### Searching crystals that contain calcium for a chosen shear modulus

Task: among 14 crystals that contain calcium, find one whose shear modulus is 23 GPa, within 1 GPa. The shear modulus comes from PET-OMAD-S calculations in UPET 0.3.1, done one at a time. For each candidate, the volume per atom is already known from previous calculations. The table lists these values.

| candidate | structure | volume per atom (Å³) |
|---|---|---|
| Ca2WSeO8 | I-4 | 12.5 |
| CaZrPd2Pb | Cmmm | 20.6 |
| CaCl2 | Pbcn | 27.0 |
| CaF2 | Pnma | 12.2 |
| BaCaSb4 | Pm | 30.8 |
| Ca6AlAu | C2/m | 32.1 |
| Ca3CdF8 | Pm-3m | 13.2 |
| Na2Ca3Te4 | P-43m | 40.6 |
| CaCd2As2 | P-3m1 | 23.5 |
| K2Ca2SbAs | P4mm | 35.1 |
| CaMoS4 | I4_1/a | 22.9 |
| BaCaPd4P4 | I4/mmm | 17.6 |
| CaMg2BiP | P3m1 | 25.1 |
| CaLi2HfSn4 | P4/mmm | 21.7 |

For crystals that contain calcium, earlier results show that the shear modulus is mostly lower where the volume per atom is larger. This helps in choosing which candidate to try. The first calculation, for CaLi2HfSn4, gives 34 GPa. The result is above the target. A crystal with a larger volume per atom is next, CaCl2 at 27.0 Å³, and it gives 10 GPa. A linear estimate through the last two points gives a volume per atom of about 24.1 Å³. The nearest candidate still untried is CaCd2As2, at 23.5 Å³, and it gives 30 GPa. Joining the last two results by a straight line suggests a volume per atom of about 24.7 Å³. CaMg2BiP, at 25.1 Å³, is the nearest remaining candidate and gives 28 GPa. No match was found. Judging by the results so far and the rule behind the search, the volume per atom of the wanted crystal should lie between 25.1 Å³ and 27.0 Å³. No candidate left to try has a volume per atom in that interval. The closest was CaMg2BiP, at 28 GPa.